Finding the biaxial strain in the (001) plane that gives PbSe (rock salt) a set minimum direct gap

We sought the biaxial strain in the (001) plane at which the minimum direct gap of PbSe (rock salt) reached 0.64 eV to within 0.01 eV, using HSE06@PBE calculations in GPAW. The structures had been relaxed beforehand with PBEsol. Only the settings 0, +0.75, +1.5 and +2.25 % were accessible to the calculations.

Starting at +2.25 %, we obtained 0.68 eV. With the first run at one end of the range and its value too high, the remaining settings all lay on one side. We ran +0.75 % next and obtained 0.60 eV. A linear estimate from the last two runs put the target near +1.50 %, so we ran at +1.5 %, the closest setting available. It gave 0.64 eV. This was within the tolerance, and the search ended after three runs.